Screening of crystals that contain cadmium with respect to volume per atom

The aim was to find which of 17 crystals that contain cadmium has a volume per atom of 30.68 Å³ to within 0.20 Å³. Candidates were calculated one after another with LAMMPS at the bond-order level. The following table gives the known mean atomic mass for each candidate.

| candidate | mean atomic mass (u) |
|---|---|
| Zn4CdTe5 (I-4m2) | 101.2 |
| Cd4Te3Se (Cm) | 113.9 |
| ZnCd7Te8 (P3m1) | 117.1 |
| Cd5Te4Se (I-4) | 115.1 |
| Cd4Te3Se (P-43m) | 113.9 |
| Cd3Te2Se (P3m1) | 111.9 |
| ZnCdTe2 (P-4m2) | 108.2 |
| ZnCd3Te4 (Cm) | 114.1 |
| Zn2CdTe3 (C222_1) | 104.3 |
| ZnCd5Te6 (P31m) | 116.1 |
| Cd3Te2Se (P6_3mc) | 111.9 |
| Cd3TeSe2 (P3m1) | 103.8 |
| ZnCdTe2 (Cm) | 108.2 |
| CdTe (zinc blende) | 120.0 |
| Cd4TeSe3 (P3m1) | 101.8 |
| Cd4TeSe3 (P-43m) | 101.8 |
| ZnCd2Te3 (I-4m2) | 112.2 |

Earlier results for crystals that contain cadmium show that those with a higher mean atomic mass mostly have a larger volume per atom. This trend was used to guide the choice of candidates. Initially, ZnCd5Te6 was calculated, and its volume per atom was found to be 32.86 Å³. A crystal with a lower mean atomic mass was required, since the result was too high. For ZnCdTe2 (Cm), with 108.2 u, the calculation yielded 30.59 Å³. This crystal is therefore the one that was sought, and the search was ended.